At which pressure does the volume per atom of Ge5PbC2 (P3m1) reach 16.71 Å³, give or take 0.10 Å³? Calculations with PBEsol in CP2K can answer that. Runs are possible at 0, 4, 8 and 16 GPa, and at no other settings.

At 0 GPa, the first calculation comes out at 18.12 Å³.

Physics gives a clear hint here, since pressure lowers the volume per atom. As the value so far is too high, the next step is 8 GPa, which yields 16.71 Å³.

With this result inside the tolerance, the search is complete after two runs.